## Setting the in-plane stress of Al3NiAg2 (P4/mmm) through the biaxial strain in the (001) plane

I search for the biaxial strain in the (001) plane that gives Al3NiAg2 (P4/mmm) an in-plane stress of 1.5 GPa, within 0.1 GPa. The runs use PBEsol in SIESTA. The available runs cover -1.5, -0.75, +0.75 and +1.5 %, with nothing in between.

At +0.75 %, the first run comes out at 0.7 GPa.
The value so far is too low. Since more stretching needs more tensile stress, I move to +1.5 %, which gives 1.5 GPa.
That is within the tolerance, and the search stops here.